The question is which strain along [001] under uniaxial stress gives GaAs (zinc blende) a phonon-limited electron mobility at 300 K across the stress of 9898.4 cm²/(V s), within a tolerance of 100.0 cm²/(V s). Each step is a calculation with r2SCAN, carried out in VASP. For the mobility, the bands were fitted to HSE06 in VASP, and the electron–phonon couplings come from a GGA in Quantum ESPRESSO. Because runs can only be performed at 0, +1.5, +3 and +4.5 %, the question comes down to choosing among these settings.

At +4.5 %, the opening run comes out at 11336.5 cm²/(V s).

The search began at the edge of the range, where the result turned out too high. That narrowed the options to settings on one side only, and the following run, with +1.5 %, gives 9850.0 cm²/(V s). This result is close enough to the target of 9898.4 cm²/(V s), and the search stops.